### Which of the crystals of space group P2_1/m that contain germanium has the required density of states near the Fermi level

Given 8 crystals of space group P2_1/m that contain germanium, we look for one whose density of states near the Fermi level equals 0.307 states/eV per atom within 0.003 states/eV per atom, calculating candidates one by one with PBEsol in GPAW 26.7.0. All structures had been relaxed with PBE before these calculations were made. The mean atomic mass is already known for each candidate:

```
candidate,mean atomic mass (u)
Ni2SiGe,54.53
NiRuSiGe,65.12
NiMoSiGe,63.84
NiIrSiGe,87.91
Pd2SiGe,78.39
NiPdGe2,77.59
CoNiSiGe,54.59
Pt2SiGe,122.72
```

Earlier results for crystals of space group P2_1/m that contain germanium show that those with a higher mean atomic mass mostly have a lower density of states near the Fermi level. This guides the choice of the next candidate.

For Pt2SiGe, the first candidate, the calculation gives 0.263 states/eV per atom. This is too low, so a crystal with a lower mean atomic mass is tried next: NiIrSiGe, whose mean atomic mass is 87.91 u. It gives 0.291 states/eV per atom. A straight line through the last two results puts the target at a mean atomic mass of about 68.02 u. Of the remaining candidates, NiRuSiGe comes nearest (65.12 u). It gives 0.346 states/eV per atom. A linear estimate based on the last two runs points to a mean atomic mass of about 81.28 u. Pd2SiGe, at 78.39 u, is the nearest remaining choice and gives 0.306 states/eV per atom. The search therefore ends with this crystal.